For Si (diamond), the shear strain between [001] and [110] is varied until the band gap lies within 0.02 eV of 0.78 eV. The band gap at each setting is calculated with rSCAN in GPAW. Runs are available only at 0, +1.5, +3 and +4.5 %.

At +4.5 %, the starting point, the result is 0.47 eV.

The starting run, at the edge of the range, returned a value below the target. This leaves settings on a single side. The run with +3 % follows and yields 0.59 eV.

A straight line through the last two runs reaches the target at about +0.6 %. The nearest available setting, 0 %, gives 0.77 eV.

The search is complete after three runs, since this value is within the tolerance.